This search looks for the thickness of a film with (11-20) faces that brings the electron affinity of CaCN2 (R-3m) to 1.96 eV. A deviation of up to 0.02 eV is accepted. All runs use PBE in GPAW 26.7.0. Only the settings 3.7, 5.6, 7.4 and 9.3 Å were available for the runs.

The first run, at 7.4 Å, gives 1.67 eV. This is too low. One run does not show which direction to go, so a second run is made at 9.3 Å. It gives 1.58 eV. That step led away from the target. So the next setting is 5.6 Å, in the opposite direction. The result is 1.69 eV. The last change helped but was not enough. The next setting is 3.7 Å, which gives 1.95 eV. The result falls within the tolerance. In total, the search took four runs.